Finding the biaxial strain in its plane that gives WMoO6 (single layer) a chosen minimum direct gap

For WMoO6 (single layer), we searched for the biaxial strain in its plane at which the minimum direct gap equals 1.166 eV to within 0.020 eV, using LAK as implemented in VASP. The crystal structures used here had been relaxed beforehand with PBE. Only the settings -3, -1.5, 0, +1.5 and +3 % are accessible in these calculations.

At +3 %, the first calculation yields 1.021 eV. Because the first run was made at an extreme setting and its value came out too low, the search can move in one direction only. With +1.5 %, the result is 1.157 eV. The result falls within the tolerance, which completes the search after two runs.